At what strain along [100] under uniaxial stress does the volume per atom of MgAg2GeSe4 (I-4) come to 25.18 Å³, within 0.01 Å³? The runs below, done with PBEsol in the unnamed code, answer this. I should say that runs are possible at -0.8, 0, +0.8 and +1.6 % and at nothing in between.

The first run, at +1.6 %, gave 25.26 Å³. The value so far is too high. Since stretching a crystal usually gives it more volume, the next setting belongs on the side that corrects this, so I tried 0 %, which gives 25.21 Å³. The linear estimate from the two latest runs is about −0.96 %. At −0.8 %, the nearest setting available, the result was 25.18 Å³. This result is close enough to 25.18 Å³, so no further runs are needed. The search took three runs in total.